The question: at which share of Al replaced by In does the formation energy of Al4GaSb5 (Imm2) reach -0.091 eV/atom, within 0.002 eV/atom? Calculations with PBEsol in VASP answer it. Only the settings 0, 25, 50, 75 and 100 % are open to us.

The first run, at 0 %, gives -0.110 eV/atom. The search starts at the edge of the range of settings. That first value is already too low. So every remaining candidate lies on one side. Next comes 25 %. The result is -0.099 eV/atom. Fitting a straight line to the last two runs gives about 43 %. So the next run is at 50 %. It gives -0.091 eV/atom. The result is close enough to -0.091 eV/atom. The search is complete after three runs.